Sought among 13 crystals of three elements: a volume per atom of 11.685 Å³, within 0.500 Å³. Candidates are calculated one at a time with MACE-MPA-0 in MACE 0.3.16. Mean atomic mass, already known, for each candidate:

```json
[
  {"candidate": "Zr6C5N", "structure": "P-31m", "mean atomic mass (u)": 52},
  {"candidate": "Cs3AgGe4", "structure": "Pmmn", "mean atomic mass (u)": 100},
  {"candidate": "La3Pt3As4", "structure": "I-43d", "mean atomic mass (u)": 130},
  {"candidate": "Ni4Si3Ge", "structure": "Amm2", "mean atomic mass (u)": 49},
  {"candidate": "Nb2MoSi6", "structure": "C222", "mean atomic mass (u)": 50},
  {"candidate": "Fe8CN", "structure": "Fm-3m", "mean atomic mass (u)": 47},
  {"candidate": "TaNb2N3", "structure": "P-6m2", "mean atomic mass (u)": 68},
  {"candidate": "MnCdS2", "structure": "R-3m", "mean atomic mass (u)": 58},
  {"candidate": "Mg2Cd3O5", "structure": "R3m", "mean atomic mass (u)": 47},
  {"candidate": "TaWMo", "structure": "P3m1", "mean atomic mass (u)": 154},
  {"candidate": "HfRhSi", "structure": "P-62m", "mean atomic mass (u)": 103},
  {"candidate": "HfTeO4", "structure": "Cmmm", "mean atomic mass (u)": 62},
  {"candidate": "CaTiO3", "structure": "Imma", "mean atomic mass (u)": 27}
]
```

For crystals of three elements, earlier results link a higher mean atomic mass mostly to a larger volume per atom. The choice of candidates follows this.

Starting with Fe8CN: volume per atom 10.730 Å³. Since the target is undershot, the next candidate is Zr6C5N, whose mean atomic mass is higher at 52 u, and it returns 12.876 Å³. Above the target, so a lower mean atomic mass is tried next. Ni4Si3Ge, at 49 u, gives 11.953 Å³. Close enough to 11.685 Å³, so this is the crystal sought.